## Picking one of the crystals of space group I-42d by its basal-plane lattice thermal conductivity at 300 K

The question here is which of 8 crystals of space group I-42d has a basal-plane lattice thermal conductivity at 300 K of 8.34 W/(m K), within 0.30 W/(m K). The basal-plane lattice thermal conductivity at 300 K is calculated with r2SCAN in the unnamed code, one candidate at a time.

From earlier calculations, the transverse speed of sound of each candidate is already known. Here they are:

| candidate | transverse speed of sound (km/s) |
|---|---|
| ZnGeAs2 | 2.88 |
| CdSnAs2 | 2.14 |
| CuInS2 | 2.40 |
| InCuTe2 | 1.92 |
| CdGeAs2 | 2.37 |
| GaAgTe2 | 1.75 |
| AlCuSe2 | 2.57 |
| GaAgSe2 | 1.75 |

Among crystals of space group I-42d, a higher transverse speed of sound has mostly gone with a higher basal-plane lattice thermal conductivity at 300 K in earlier results. That helped decide which candidate to try. The first calculation, for ZnGeAs2, gave 19.27 W/(m K). Since the result is above the target, I moved to a lower transverse speed of sound and took InCuTe2 (1.92 km/s), which gave 7.91 W/(m K). Since the result is below the target, I moved to a higher transverse speed of sound and took CdSnAs2 (2.14 km/s), which gave 9.10 W/(m K). To answer your question: we did not find a match. The rule guiding the search, together with what we have computed, puts the transverse speed of sound of the wanted crystal somewhere from 1.92 km/s to 2.14 km/s. None of the candidates we have not yet tried lies in that window. The nearest result was that of InCuTe2, with 7.91 W/(m K).